Which of 12 crystals that contain strontium has a transverse speed of sound of 2.661 km/s, to within 0.080 km/s? To answer this, the transverse speed of sound is calculated with LDA in VASP 6.6.1 for one candidate at a time.

The table below lists the mean nearest-neighbour distance of each candidate, taken from earlier calculations.

\begin{tabular}{lrr}
\hline
candidate & structure & mean nearest-neighbour distance (Å) \\
\hline
BaSrZrTiO6 & F-43m & 2.139 \\
SrTe & rock salt & 3.270 \\
SrGeS3 & cubic perovskite & 2.558 \\
SrHg & CsCl type & 3.343 \\
SrSnO3 & cubic perovskite & 2.185 \\
BaSrZr2O6 & Fm-3m & 2.238 \\
SrCaTe2 & P4/mmm & 3.197 \\
SrZrO3 & cubic perovskite & 2.221 \\
SrCaO2 & R-3m & 2.427 \\
SrClF & P4/nmm & 2.628 \\
BaSrHf2O6 & Fm-3m & 2.215 \\
SrCl2 & fluorite & 2.950 \\
\hline
\end{tabular}

Previous results for crystals that contain strontium indicate that the transverse speed of sound is mostly lower where the mean nearest-neighbour distance is larger. This relation informs the selection. SrZrO3 is calculated first and gives 4.252 km/s. To lower the result, the search moves to a larger mean nearest-neighbour distance, selecting SrCl2 (2.950 Å). The value obtained is 2.232 km/s. Being too low, this value points to a crystal with a smaller mean nearest-neighbour distance. SrGeS3, with 2.558 Å, is calculated next and gives 2.853 km/s. A straight line through the last two results places the target at a mean nearest-neighbour distance of about 2.679 Å. Of the remaining candidates, SrClF comes closest, with 2.628 Å, and gives 2.680 km/s. This crystal thus satisfies the criterion, and the search ends here.